The goal: among 14 crystals of space group P3m1 that contain arsenic, find a mean nearest-neighbour distance of 2.687 Å. Within 0.020 Å is fine. The mean nearest-neighbour distance comes from PBE, run in CP2K 2026.2, candidate by candidate.

We don't have to calculate the mean atomic mass. It's already known for every candidate:

```
candidate    mean atomic mass (u)
AlIn2Sb2As                  95.84
B2AsN                       27.64
AlInSbAs                    84.62
GaAl3As4                    56.29
Al3As2N                     40.80
Al2SbAs                     62.66
GaInSbAs                    95.31
AlGa5Sb3As3                 80.47
AlSbAsN                     59.42
AlGa3As2N2                  51.75
In4AsN3                     72.03
AlGa2BAs4                   59.62
In4Sb2AsP                  101.09
Al3AsPN                     33.47
```

In crystals of space group P3m1 that contain arsenic, earlier results link the two. A higher mean atomic mass mostly means a larger mean nearest-neighbour distance. We let that steer the choice.

1. The first run is AlGa2BAs4, and it gives 2.345 Å.
2. Too low. So next we want a higher mean atomic mass. That's GaInSbAs, at 95.31 u. It gives 2.605 Å.
3. That's below the target. We go for a higher mean atomic mass: In4Sb2AsP, with 101.09 u. Result: 2.722 Å.
4. Put a straight line through the last two results. It puts the target at a mean atomic mass of about 99.36 u. Of those left, AlIn2Sb2As comes closest, at 95.84 u. It gives 2.679 Å.

That matches 2.687 Å. This is the one. It took four runs.